The task is to find, among 11 films with (111) faces, one with an electron affinity of 2.90 eV, within 0.10 eV. Candidates are calculated one by one with PBE0@PBE in GPAW. The geometries used here were relaxed with PBEsol first.

The table lists the band gap of each candidate from earlier calculations.

| candidate | crystal structure | film | band gap (eV) |
|---|---|---|---|
| Ca2OsH6(111) | Fm-3m | 16.5 Å | 4.53 |
| Mg2Ge(111) | – | 11 Å, Mg at the surface | 1.53 |
| SrF2(111) | fluorite | 10.0 Å | 9.19 |
| Mg4Be2Ge3(111) | – | 11 Å, Be at the surface | 1.40 |
| Si3Br(111) | – | 9 Å, H-capped, Br at the surface | 2.16 |
| C(111) | diamond | 18.5 Å, H-capped | 3.87 |
| Si3Cl(111) | – | 9 Å, H-capped, Cl at the surface | 2.19 |
| Si(111) | diamond | 6.3 Å, H-capped | 2.74 |
| Si3H(111) | – | 9 Å, H-capped, H at the surface | 2.35 |
| Si3F(111) | – | 9 Å, H-capped, F at the surface | 2.15 |
| Li2Se(111) | antifluorite | 10.3 Å | 4.73 |

The choice is guided by earlier results. For films with (111) faces, a larger band gap mostly means a smaller electron affinity.

Si3Br(111) is calculated first and gives 3.86 eV. Too high. Next comes C(111), whose band gap is larger at 3.87 eV. Its result is 0.46 eV. Drawing a straight line through the last two points gives a band gap near 2.64 eV. Si(111), at 2.74 eV, is the nearest remaining choice. It yields 2.88 eV. Its result meets the target of 2.90 eV. This crystal is the answer.